Picking a crystal by its band gap from among crystals of space group Cm

Which of 12 crystals of space group Cm has a band gap of 2.8 eV, within 0.1 eV? I calculated the band gap with HSE06 in VASP 6.6.1, one candidate at a time. The geometries were relaxed beforehand, using r2SCAN.

For every candidate, the mean atomic mass is already known:

| candidate | mean atomic mass (u) |
|---|---|
| Y2AlGa3N6 | 41.5 |
| Ge2Bi2Te4S | 122.9 |
| K2TaNbO6 | 44.8 |
| AlGa3SbAsP2 | 61.8 |
| YScAl4N6 | 27.2 |
| In5Sb2P3 | 91.1 |
| Al2InAsP2 | 50.9 |
| Al5Sb2P3 | 47.1 |
| YScIn2N4 | 52.4 |
| CaMg3Se4 | 53.6 |
| Zn4TeSeS2 | 66.5 |
| Si2GeSn3N8 | 42.6 |

To pick the next candidate, I leaned on a pattern seen in earlier results for crystals of space group Cm: where the mean atomic mass is higher, the band gap is mostly smaller.

First up is YScAl4N6, with a band gap of 3.8 eV. That is too high, so next comes a crystal with a higher mean atomic mass: Al2InAsP2, with 50.9 u. It gives 2.2 eV. A straight line through the last two results puts the target at a mean atomic mass of about 42.0 u. Of the remaining candidates, Y2AlGa3N6 comes nearest (41.5 u), and it gives 2.8 eV. With this, the search is over: this crystal is the one I was after.